Target ionisation energy among films that contain lithium

Candidates are taken from 8 films that contain lithium and calculated one by one with VASP at the r2SCAN level, until one has an ionisation energy within 0.100 eV of 7.201 eV. Earlier calculations give the following band gap for each candidate.

| candidate | crystal structure | film | band gap (eV) |
|---|---|---|---|
| Li5NCl2(11-20) | R-3m | 7.2 Å | 2.07 |
| Li5AlO4(010) | Pmmn | 6.4 Å | 3.60 |
| LiInSi2O6(001) | C2/c | 7.6 Å | 2.15 |
| LiSbO3(11-20) | R-3 | 5.2 Å | 2.51 |
| LiGaO2(010) | Pna2_1 | 9.6 Å | 3.36 |
| Na2LiRh3O6(010) | C2/m | 14.1 Å | 0.17 |
| LiCl(110) | rock salt | 7.2 Å | 5.97 |
| Li2CN2(100) | I4/mmm | 5.5 Å | 3.88 |

For films that contain lithium, earlier results indicate that the ionisation energy is mostly higher where the band gap is larger. Candidates are selected accordingly.

The search starts with LiInSi2O6(001), which gives 6.253 eV. Below target. A candidate with a larger band gap is taken: LiGaO2(010), band gap = 3.36 eV, giving 6.745 eV. A straight line through the last two results puts the target at a band gap of about 4.48 eV. Of the candidates left, Li2CN2(100) comes nearest, at 3.88 eV, and it gives 5.017 eV. For Li2CN2(100), the deviation from the target increased despite the trend in band gap. The rule of thumb does not hold in every case. Since the value is below the target, LiCl(110) is chosen for its larger band gap (5.97 eV). Result: 7.139 eV. This crystal is the one that was looked for.